Screening films with (010) faces for a wanted net spin moment per atom

Among 10 films with (010) faces, which one has a net spin moment per atom of 1.10 μB, within 0.09 μB? We calculate the net spin moment per atom one candidate at a time with r2SCAN in the unnamed code. The crystal structures were relaxed beforehand with PBE, and these calculations start from those structures.

Here is the density of states near the Fermi level for each candidate, taken from earlier calculations:

```json
[
  {"candidate": "Fe6CoCu(010)", "crystal structure": "–", "film": "8 Å, Cu at the surface", "DOS within 0.2 eV of the Fermi level (states/eV per atom)": 0.637},
  {"candidate": "Li2CrO3(010)", "crystal structure": "Cc", "film": "12.7 Å", "DOS within 0.2 eV of the Fermi level (states/eV per atom)": 0.268},
  {"candidate": "TiRuO4(010)", "crystal structure": "Cmmm", "film": "10.0 Å", "DOS within 0.2 eV of the Fermi level (states/eV per atom)": 0.261},
  {"candidate": "Mn2Fe3B5(010)", "crystal structure": "–", "film": "7 Å, Mn at the surface", "DOS within 0.2 eV of the Fermi level (states/eV per atom)": 0.429},
  {"candidate": "TiVO4(010)", "crystal structure": "Cmmm", "film": "13.1 Å", "DOS within 0.2 eV of the Fermi level (states/eV per atom)": 0.292},
  {"candidate": "Fe3Co(010)", "crystal structure": "–", "film": "8 Å, Co at the surface", "DOS within 0.2 eV of the Fermi level (states/eV per atom)": 0.669},
  {"candidate": "Fe2CoPt(010)", "crystal structure": "Immm", "film": "8.5 Å", "DOS within 0.2 eV of the Fermi level (states/eV per atom)": 0.699},
  {"candidate": "Zr2VCoH6(010)", "crystal structure": "Amm2", "film": "3.6 Å", "DOS within 0.2 eV of the Fermi level (states/eV per atom)": 0.365},
  {"candidate": "Fe3CoNiPt(010)", "crystal structure": "Amm2", "film": "7.4 Å", "DOS within 0.2 eV of the Fermi level (states/eV per atom)": 0.858},
  {"candidate": "Mg3Zn4Cu2O9(010)", "crystal structure": "–", "film": "15 Å, Cu at the surface", "DOS within 0.2 eV of the Fermi level (states/eV per atom)": 0.094}
]
```

Among earlier results for films with (010) faces, those with a higher density of states near the Fermi level mostly have a larger net spin moment per atom, so that is what guides the choice here.

Beginning with Fe3Co(010), we get a net spin moment per atom of 2.55 μB. We're above the target, so we pick TiVO4(010), whose density of states near the Fermi level of 0.292 states/eV per atom is lower. That gives 0.17 μB. Drawing a straight line through the last two points, the target should sit near a density of states near the Fermi level of 0.439 states/eV per atom. The closest remaining candidate is Mn2Fe3B5(010), at 0.429 states/eV per atom, which gives 1.15 μB. That settles it: this crystal is the one we were looking for.